**NaNb4O5F (P4/mmm): reaching a target mean nearest-neighbour distance by varying the biaxial strain in the (001) plane**

The mean nearest-neighbour distance of NaNb4O5F (P4/mmm) depends on the biaxial strain in the (001) plane. Which biaxial strain in the (001) plane gives 2.1486 Å, within 0.0030 Å? PBEsol calculations in VASP are used to find out. Runs are available only at -2, -1, 0, +1 and +2 %.

At +2 %, the first run gives 2.1666 Å. Current value: too high. It is known that stretching a crystal usually moves its atoms apart. That points to +1 %, which gives 2.1650 Å. The last step went the right way, but not far enough. The next run is at -1 %, further on. It gives 2.1318 Å. A linear estimate from the last two runs puts the target at about 0.0 %. The next run is at 0 %, the nearest setting. Result: 2.1484 Å. This meets the target of 2.1486 Å. No further runs.